## Matching the mean nearest-neighbour distance to a target across crystals of four elements

Among 14 crystals of four elements, which reaches a mean nearest-neighbour distance of 2.625 Å to within 0.050 Å? GPAW 26.7.0 calculations with r2SCAN, one candidate at a time, will tell.

Already available for every candidate is its mean atomic mass:

| candidate | structure | mean atomic mass (u) |
|---|---|---|
| Al5Ga3As7P | Cm | 56 |
| CsGeI2Br | Pmmm | 108 |
| ZrTaInC | P-6m2 | 100 |
| KNa2SbS4 | I-42m | 42 |
| CdMoSiO6 | P312 | 37 |
| CuCSN | P6_3mc | 30 |
| Ba2TiRuO6 | P4/mmm | 52 |
| Cs2LiYCl6 | Fm-3m | 57 |
| Ga4GeSb2Te | Cm | 90 |
| TiRu2BiO6 | R3 | 55 |
| NaSbTeSe | P2/m | 88 |
| RbPbI2Br | Pmmm | 125 |
| YTaSiGe | Pmc2_1 | 93 |
| NaLaZr2O6 | P4/mmm | 44 |

Among crystals of four elements, a higher mean atomic mass has mostly gone with a larger mean nearest-neighbour distance in earlier results, and the search uses this.

Starting with Ga4GeSb2Te, the mean nearest-neighbour distance comes out at 2.541 Å.

The value falls short of the target, so the next candidate has a higher mean atomic mass. YTaSiGe, at 93 u, gives 2.624 Å.

The crystal fits the target 2.625 Å. The search is finished.